The question is which of 12 selenium-doped crystals has a change in volume per atom of −2.0 %, to within 0.2 %. Candidates are calculated one after the other with PBEsol in the unnamed code.

The starting point is the distance to the site's neighbours of each candidate, taken from earlier calculations. The table lists them.

```json
[
  {"candidate": "AlAs", "crystal structure": "rock salt", "defect": "Se-doped, cell of 54 atoms", "mean distance to neighbours (Å)": 2.69},
  {"candidate": "In2S3", "crystal structure": "R-3c", "defect": "Se-doped, cell of 40 atoms", "mean distance to neighbours (Å)": 2.70},
  {"candidate": "CaGe2O5", "crystal structure": "Pbam", "defect": "Se-doped, cell of 32 atoms", "mean distance to neighbours (Å)": 2.31},
  {"candidate": "Ba3ZnN2O", "crystal structure": "P4/mmm", "defect": "Se-doped, cell of 28 atoms", "mean distance to neighbours (Å)": 2.21},
  {"candidate": "Ag4I3Br", "crystal structure": "P3m1", "defect": "Se-doped, cell of 32 atoms", "mean distance to neighbours (Å)": 2.51},
  {"candidate": "Cs2PtIBr3", "crystal structure": "Amm2", "defect": "Se-doped, cell of 28 atoms", "mean distance to neighbours (Å)": 2.34},
  {"candidate": "ScVO4", "crystal structure": "I4_1/amd", "defect": "Se-doped, cell of 36 atoms", "mean distance to neighbours (Å)": 2.19},
  {"candidate": "ZnS", "crystal structure": "R3m", "defect": "Se-doped, cell of 30 atoms", "mean distance to neighbours (Å)": 2.62},
  {"candidate": "Ba2IrO4", "crystal structure": "I4/mmm", "defect": "Se-doped, cell of 35 atoms", "mean distance to neighbours (Å)": 2.40},
  {"candidate": "MgCu2SiS4", "crystal structure": "Pmn2_1", "defect": "Se-doped, cell of 32 atoms", "mean distance to neighbours (Å)": 2.40},
  {"candidate": "Ga4GeO8", "crystal structure": "C2/m", "defect": "Se-doped, cell of 39 atoms", "mean distance to neighbours (Å)": 2.40},
  {"candidate": "AlGa10InAs2P10", "crystal structure": "P1", "defect": "Se-doped, cell of 24 atoms", "mean distance to neighbours (Å)": 2.53}
]
```

In selenium-doped crystals, the change in volume per atom and the distance to the site's neighbours have mostly varied in opposite directions in earlier results. The search relies on this tendency when choosing candidates.

For the first candidate, Se-doped Cs2PtIBr3, the change in volume per atom is −0.4 %.

The value exceeds the target, so the search moves to a larger distance to the site's neighbours. The next candidate, Se-doped Ag4I3Br, has 2.51 Å. It yields −2.0 %.

With this result the sought crystal is found. The search is complete.